Matching a target Young's modulus among crystals that contain strontium

Which of 13 crystals that contain strontium has a Young's modulus of 113.7 GPa, within 6.0 GPa? The Young's modulus is calculated with rigid-ion Morse in LAMMPS 22 Jul 2025, one candidate at a time.

Here is the volume per atom for each candidate, taken from earlier calculations.

| candidate | structure | volume per atom (Å³) |
|---|---|---|
| SrSc2TiO6 | R3 | 12.533 |
| SrMgO2 | R-3m | 12.952 |
| SrCaZr2O6 | Imm2 | 13.631 |
| BaSrZrSnO6 | F-43m | 14.162 |
| Sr2TiSnO6 | P4/mmm | 12.752 |
| Sr3Ti2SnO9 | P4/mmm | 12.549 |
| Sr4CaO5 | I4/m | 16.315 |
| SrMgTi2O6 | Fm-3m | 11.604 |
| Sr2ZrTiO6 | Fm-3m | 13.146 |
| SrZrO3 | Pnma | 14.027 |
| Ba3SrCa2O6 | P-62m | 17.549 |
| SrO | NiAs type | 17.165 |
| SrCaO2 | Pnma | 15.927 |

In earlier results for crystals that contain strontium, a lower Young's modulus mostly came with a larger volume per atom, so the volume per atom serves as a guide. The search opens with Ba3SrCa2O6, and the result is 86.3 GPa. Since the value falls short, we turn to Sr4CaO5, with a smaller volume per atom of 16.315 Å³. The result is 114.1 GPa. That matches 113.7 GPa closely enough, so this crystal is the one.